This search goes through 9 crystals that contain gallium to find one whose net spin moment per atom is 0.60 μB, within 0.06 μB. Candidates are run one at a time with r2SCAN in VASP. The relaxation of the structures was carried out with PBE, before the calculations reported here. The table below lists the density of states near the Fermi level of every candidate, as known from earlier calculations.

| candidate | structure | DOS within 0.2 eV of the Fermi level (states/eV per atom) |
|---|---|---|
| Mn3Ga | P6_3/mmc | 0.895 |
| TiGaCoNi | P4mm | 0.424 |
| GaCoW2 | Heusler | 0.951 |
| TiAlGa2P4 | Pm | 0.363 |
| NdGaGe | P-6m2 | 1.084 |
| Cr2GaCo | Heusler | 1.084 |
| GaFe2B2 | Cmmm | 0.196 |
| Mn6AlGaC2 | Fm-3m | 0.644 |
| LaNdCrGa6 | F-43m | 0.687 |

Earlier results for crystals that contain gallium show that those with a higher density of states near the Fermi level mostly have a larger net spin moment per atom. This guides which candidate to try next.

We start with TiGaCoNi, which gives 0.33 μB.

Too low, so we choose a higher density of states near the Fermi level. The next candidate is LaNdCrGa6 (0.687 states/eV per atom), which gives 0.63 μB.

That settles it after two runs: this crystal is the one we were looking for.